GaAlP2 (P3m1): strain normal to the plane against biaxial strain in the (0001) plane

This search varies the biaxial strain in the (0001) plane for GaAlP2 (P3m1). The target is a strain normal to the plane of −0.73 %, give or take 0.08 %. The calculations use PET-MAD-S 1.6 in UPET 0.3.1. The runs are limited to -2, -1, +1 and +2 %.

At −1 %, the first run yields 0.40 %. The current value is too high. The next setting follows from physics, because a crystal that is stretched in a plane usually gets thinner across it. We choose +1 %. It yields −0.38 %. A straight line through the two latest points suggests +1.9 %. Running at +2 %, as close as the settings allow, gives −0.74 %. That is within the tolerance. The search ends at +2 %, with −0.74 %, after three runs.